### A target band gap among crystals that contain selenium

I wanted one of 15 crystals that contain selenium with a band gap of 1.97 eV, within 0.02 eV. The candidates were calculated one by one with LDA in PySCF 2.15.1. Structural relaxation was done separately, with PBE, before any of these values were calculated. The table lists the mean atomic mass of each candidate, which was known beforehand:

```
candidate            mean atomic mass (u)
Y4P2Se3 (P-43m)                        73
TaNbSe8 (P422)                         91
K2Se3 (Cmc2_1)                         63
Hg5PbTe5Se (P3m1)                     161
Cd4Te2SeS (P3m1)                      102
SnSe2 (Fd-3m)                          92
Sn2SeS3 (R-3m)                         69
ScGaSb2Te5Se (Pm)                     108
Cd3SeS2 (P3m1)                         80
Cd3HgTe2Se2 (P3m1)                    119
BaSrTi2Se6 (P4/mmm)                    79
TaPbSe2 (P-6m2)                       137
YbSe (rock salt)                      126
ZnCdSe2 (P-4m2)                        84
CaSe (rock salt)                       60
```

Looking at earlier results for crystals that contain selenium, those with a higher mean atomic mass tend to have a smaller band gap. I used that to pick candidates.

First up: Cd3HgTe2Se2, with a band gap of 0.00 eV.

Too low means going to a lower mean atomic mass. For CaSe (mean atomic mass 60 u) the result is 1.97 eV.

This crystal fits 1.97 eV, which means the search is over after two runs.